This section determines the biaxial strain in the (0001) plane that brings the mean nearest-neighbour distance of Zn2SeS (P3m1) to 2.394 Å within 0.002 Å. The calculations use rVV10 in Quantum ESPRESSO 7.5. The calculations cover only the settings 0, +1, +2 and +3 %.

A first calculation at 0 % returns 2.391 Å. So far the value is too low. Given that stretching a crystal usually moves its atoms apart, the search turns to +2 %, where the calculation yields 2.409 Å.

Since the target falls between the values at 0 % and +2 %, the next run goes to +1 %, which lies between them. We obtain 2.400 Å. The search ends without a setting inside the tolerance. The results for 0 % and +1 %, which are adjacent, bracket the target 2.394 Å. Of these, 0 % comes closest and gives 2.391 Å. Interpolating linearly between them yields about +0.3 % for the target.